## Candidates among crystals that contain cadmium for a wanted formation energy

I looked for a formation energy of -2.166 eV/atom, within 0.080 eV/atom, among 14 crystals that contain cadmium. Each candidate was calculated in turn, using MACE-MPA-0 in MACE 0.3.16.

The table lists the mean nearest-neighbour distance of every candidate. These values come from earlier calculations.

```
candidate	mean nearest-neighbour distance (Å)
CaCdCoAs2 (I-4m2)	2.734
Cd5PbTe5Se (P3m1)	2.861
LiCdPO4 (I-4)	1.718
BeCdO2 (Pmn2_1)	1.816
MgZnCd2O4 (P3m1)	2.068
Rb2CdSe2O6 (R-3m)	2.030
CdBiS2I (C2/m)	2.687
GaInCdSe4 (P222)	2.530
Ba2CdO3 (Pnma)	2.447
MgZnCd2Te4 (Cm)	2.774
ScTaCd2O6 (P4/mmm)	2.119
CaZn5CdFe5 (P3m1)	2.569
Mg2ZnCdO4 (P3m1)	2.012
ZnCdO2 (Pmc2_1)	2.055
```

I chose by mean nearest-neighbour distance. In earlier results for crystals that contain cadmium, crystals with a larger mean nearest-neighbour distance mostly have a higher formation energy. The first run was for CaCdCoAs2. It gave a formation energy of -0.272 eV/atom. The value was too high, so the next candidate needed a smaller mean nearest-neighbour distance. BeCdO2 has 1.816 Å. Its result was -1.859 eV/atom. That is too high, so I picked a crystal with a smaller mean nearest-neighbour distance: LiCdPO4, at 1.718 Å. It gave -2.205 eV/atom. This one fits, so I stopped here.